We search 13 crystals that contain sodium for a maximum zone-centre phonon frequency without LO shift of 290.36 cm⁻¹ within 50.00 cm⁻¹, running PBE in Quantum ESPRESSO 7.5 on one candidate after another.

The following table gives the volume per atom of the candidates, taken from earlier calculations.

```
candidate          volume per atom (Å³)
NaAgCl2 (R-3m)                     22.7
NaBr (rock salt)                   27.5
Na5CoSO2 (P4/mmm)                  19.3
BaNa2MgP2O8 (P-3)                  12.6
Na4B2O5 (C2/c)                     11.9
KNaNbSbO6 (F-43m)                  12.7
NaLiSO4 (P6_3)                     13.5
NaHF2 (R-3m)                       12.6
NaHg2 (P6/mmm)                     25.8
Na2ZnGeO4 (C2/m)                   10.8
Na3As (Fm-3m)                      23.1
Na3IO (Pm-3m)                      21.2
KNaCl2 (R-3m)                      27.4
```

Earlier results show a trend within crystals that contain sodium. A larger volume per atom mostly comes with a lower maximum zone-centre phonon frequency without LO shift, which points to the next candidate.

Starting with NaBr, we obtain 122.82 cm⁻¹. Below target. Next comes NaHg2, with a smaller volume per atom (25.8 Å³), and the result is 109.46 cm⁻¹. NaHg2 breaks the rule of thumb and moves the value away from the target. Other factors besides volume per atom clearly matter, so the search proceeds. To raise the value, we pick a crystal with a smaller volume per atom, Na3As at 23.1 Å³. It gives 173.95 cm⁻¹. A straight line through the last two results puts the target at a volume per atom of about 18.2 Å³. The closest remaining candidate is Na5CoSO2, at 19.3 Å³, and it gives 728.56 cm⁻¹. From the last two results, a linear estimate gives a volume per atom of about 22.3 Å³. The closest candidate left is NaAgCl2 (22.7 Å³), which gives 175.03 cm⁻¹. Fitting a straight line to the last two points gives a volume per atom of roughly 22.0 Å³. Of the remaining crystals, Na3IO comes closest at 21.2 Å³. It yields 300.28 cm⁻¹. This crystal meets the target of 290.36 cm⁻¹, so the search ends after six runs.